The question is at which strain along [010] under uniaxial stress the transverse strain of Sc6AlInN8 (P2/m) reaches 0.19 %, within 0.02 %. This can be answered with calculations using PET-OMAD-S in UPET 0.3.1. Of all the settings one might want, only -1, -0.5, +0.5 and +1 % can actually be computed.

At +1 % the result is -0.20 %.

Here it helps to recall that a crystal that is stretched in one direction usually shrinks across it. The value is currently too low, so the next run uses +0.5 % and gives -0.10 %.

Drawing a straight line through the last two points puts the target near -0.95 %. I used -1 %, the closest available setting, and got 0.20 %.

That is within tolerance of the target, so the search stops here.